The question was at which thickness of a film with (001) faces Na3PS4 (I-43m) would have an ionisation energy of 5.742 eV, to within 0.004 eV. Calculations with PBEsol in VASP 6.6.1 were used to answer it. For this question, the available settings were 6.9, 10.4, 13.8 and 17.3 Å, and each run used one of these values.

I started at 17.3 Å, which gave 5.717 eV. Since the first run had been at the end of the available settings and its value was too low, the remaining candidates all lay on one side. Running 13.8 Å next gave 5.742 eV. This was within the tolerance of the target, so the search ended.